Which of these 9 crystals that contain indium has a minimum direct gap of 1.28 eV, within 0.03 eV? To find out, we calculate the minimum direct gap candidate by candidate, with r2SCAN+D3(BJ) in the unnamed code. Before starting, it helps to recall the mean nearest-neighbour distance of the candidates, known from earlier calculations:

| candidate | structure | mean nearest-neighbour distance (Å) |
|---|---|---|
| TaNbIn2O8 | P2 | 1.96 |
| AlGa4InP6 | R3 | 2.37 |
| GaInSeS | P-6m2 | 2.48 |
| GaInN2 | R-3m | 2.18 |
| ScAl2InN4 | P3m1 | 1.96 |
| ZnIn2SiO6 | I4/m | 1.86 |
| In2Se3 | Pnma | 2.59 |
| In2O3 | Cmc2_1 | 2.11 |
| In2Te3 | Cmc2_1 | 2.81 |

To choose among the candidates, we use a trend seen in earlier results for crystals that contain indium: those with a larger mean nearest-neighbour distance mostly show a smaller minimum direct gap. We begin with TaNbIn2O8, which gives 4.12 eV. This is too high, so we turn to a crystal with a larger mean nearest-neighbour distance: In2Te3, whose mean nearest-neighbour distance is 2.81 Å. It gives 0.70 eV. A linear estimate gives a mean nearest-neighbour distance of about 2.67 Å. Among the remaining candidates, In2Se3 comes closest at 2.59 Å. It gives 1.29 eV. So In2Se3 is the crystal we were looking for, with a value of 1.29 eV. It took three runs to find it.